Finding the strain along [1-100] under uniaxial stress at which Si5Ge2SnC4 (P3m1) reaches a target volume per atom

The aim is to find the strain along [1-100] under uniaxial stress at which the volume per atom of Si5Ge2SnC4 (P3m1) equals 14.506 Å³ to within 0.006 Å³. I use PET-OMat-S calculations carried out with UPET. For this question I was limited to -1.5, -1, -0.5 and 0 %.

I start at 0 % and obtain 14.560 Å³.

At this point my result was too high. It is known that stretching a crystal usually gives it more volume, so the next setting I chose was −0.5 %, and it yielded 14.519 Å³.

Moving on in the same direction to −1.5 %, since the last step fell short, I find 14.451 Å³.

The runs at −1.5 % and −0.5 % enclose the target. A run at −1 % in between yields 14.488 Å³.

Neither −1 % nor −0.5 % reaches 14.506 Å³ within the tolerance, although these neighbouring settings enclose it. I therefore report −0.5 %, whose result of 14.519 Å³ is the closest. From a linear interpolation between the two results, the target would be met at about −0.71 %.